**Locating the biaxial strain in the (001) plane at which ZnTl2GeSe4 (I-42m) attains a given minimum direct gap**

The task is to find the biaxial strain in the (001) plane that brings the minimum direct gap of ZnTl2GeSe4 (I-42m) to 0.301 eV within 0.009 eV. To this end, calculations were performed with revPBE in GPAW 26.7.0. The geometries were not relaxed in the present calculations. They had been relaxed earlier with PBEsol. Runs are possible at -2, -1, 0, +1 and +2 % and at no other settings.

The initial run was made at +1 % and produced 0.371 eV. The value exceeds the target, but from one run it cannot be told which way to go. A second calculation at -1 % was carried out for this reason and yielded 0.285 eV.

The target is bracketed by the runs at -1 % and +1 %. An intermediate setting, 0 %, gives 0.329 eV. Between the neighbouring settings -1 % and 0 % the result passes the target of 0.301 eV, yet neither setting lies within the tolerance. The nearest result is that of -1 %, namely 0.285 eV. Interpolating linearly, the target would be reached at roughly -0.6 %.

The following table records each of these runs in the sequence in which it was performed.

| strain (%) | minimum direct gap (eV) |
|---|---|
| 1 | 0.371 |
| -1 | 0.285 |
| 0 | 0.329 |